I want to find the biaxial strain in the (010) plane at which Si3Ge2SnC2 (Cm) has an in-plane stress of -0.7 GPa, within 0.2 GPa. For this, I run PET-OMAD-S calculations in UPET 0.3.1. The protocol allows runs at -1, -0.5, +0.5 and +1 % and at no other settings.

I start at +0.5 %. The result is 1.0 GPa.

The last run left the value too high. Given that more stretching needs more tensile stress, the next setting should be -1 %. With it I get -1.6 GPa.

A straight line through the last two runs reaches the target at about -0.48 %. The nearest available setting is -0.5 %, which gives -0.6 GPa.

With this the target is met, and I close the search after three runs.

I list the complete sequence of runs below, in the order in which I performed them.

```
strain (%)  in-plane stress (GPa)
0.5                           1.0
-1                           -1.6
-0.5                         -0.6
```